# Which pressure sets the density of SnPbTeS (P4/mmm) to a given value

Question: at what pressure does the density of SnPbTeS (P4/mmm) reach 6.385 g/cm³, within 0.020 g/cm³? I answered this with optB88-vdW calculations in CP2K 2026.2. Only 0, 1, 2 and 3 GPa can be run, and nothing in between.

At 3 GPa the result is 6.800 g/cm³. The value so far is too high. Since pressure raises the density, the next setting to try is 2 GPa, which gives 6.673 g/cm³.

The last two runs, joined by a straight line, reach the target at roughly −0.3 GPa. At 0 GPa, the nearest possible setting, the result is 6.394 g/cm³. That is close enough to 6.385 g/cm³ to be within the tolerance, so no further runs are needed.